# Finding the biaxial strain in the (0001) plane that gives NiS (R3m) a prescribed density

For NiS (R3m), the density depends on the biaxial strain in the (0001) plane. The aim is to find the setting that gives 5.583 g/cm³ within a tolerance of 0.010 g/cm³, and PET-MAD-S 1.6 calculations in UPET are used for this. It is assumed that runs are possible at -2, -1, 0, +1 and +2 % and at no other settings.

The search is begun at 0 %, where 5.516 g/cm³ is found. It is known that stretching a crystal usually lowers its density. With the current value too low, the setting is therefore moved to -2 %, and 5.646 g/cm³ is obtained. Drawing a straight line through the two most recent results places the target at about -1.0 %. The calculation is carried out at -1 %, the setting closest to this, giving 5.578 g/cm³. Since this lies within the tolerance, no further run is needed.